We are looking among 8 crystals that contain aluminium for one with an effective hole mass of 1.33 mₑ, give or take 0.02 mₑ. Each candidate is calculated separately with mTASK in VASP 6.6.1. The crystal structures were relaxed beforehand with HSE06, a different method from the one used here.

For each candidate, the band gap is already known from earlier calculations, as listed here.

```
candidate	structure	band gap (eV)
ZnAlPS	R3m	3.66
AlAgHg2Te4	I-42m	0.94
Sc2AlN3	I4/mmm	1.20
NaAlHg2S4	I-42m	2.18
AlCd2AgTe4	I-42m	2.29
ScAlGa4In2As8	Pm	1.05
AlCdAgHgTe4	I-4	1.53
ZrAl2PbO6	R32	3.16
```

We can use what is known for crystals that contain aluminium. In earlier results, those with a larger band gap mostly had a larger effective hole mass, so that is how we pick.

1. The first calculation, for AlCdAgHgTe4, gives an effective hole mass of 0.37 mₑ.
2. Since that is too low, we choose ZrAl2PbO6, with a larger band gap of 3.16 eV, and obtain 1.32 mₑ.

ZrAl2PbO6 gives 1.32 mₑ, close enough to 1.33 mₑ, and we stop after two runs.